# Finding the strain along [100] under uniaxial stress that gives Fe3NiP4 (Pm) the wanted volume per atom

My target is a volume per atom of 11.32 Å³ for Fe3NiP4 (Pm), with a tolerance of 0.01 Å³. I vary the strain along [100] under uniaxial stress and calculate each setting with PET-OMAD-S in UPET 0.3.1. I can only run calculations at the following settings: -1.5, 0, +1.5 and +3 %.

My first calculation was at 0 %. The result is 11.17 Å³. The value so far was too low. Since stretching a crystal usually gives it more volume, I moved to +1.5 %, on the side this points to, and obtained 11.25 Å³. Fitting a line to the last two runs puts the target at about +2.8 %, so I went to +3 % as the nearest setting. It gives 11.32 Å³. This is within the tolerance, so I stopped the search after three runs.